I look among 11 crystals with the cubic perovskite structure for one with a lattice parameter a of 4.07 Å, to within 0.08 Å. Each candidate is calculated in turn with PET-OMAD-S in UPET.

The mean atomic mass of each candidate, known before the search:

| candidate | mean atomic mass (u) |
|---|---|
| CaWO3 | 54 |
| TiPbS3 | 70 |
| KCdF3 | 42 |
| TiSnO3 | 43 |
| CaMoO3 | 37 |
| KCaF3 | 27 |
| VPbS3 | 71 |
| RbTaO3 | 63 |
| CsGeI3 | 117 |
| RbGeI3 | 108 |
| TlHgBr3 | 129 |

My choice follows earlier results for crystals with the cubic perovskite structure, in which a higher mean atomic mass mostly came with a larger lattice parameter a. I start with VPbS3: 4.59 Å. Too high. I switch to a lower mean atomic mass, choosing TiSnO3 at 43 u: 3.90 Å. The linear estimate from the last two results is a mean atomic mass of roughly 50 u. The closest remaining candidate is CaWO3, at 54 u. Result: 3.94 Å. Too low, so next a crystal with a higher mean atomic mass: RbTaO3, at 63 u. It gives 4.02 Å. That is the one. I stop here.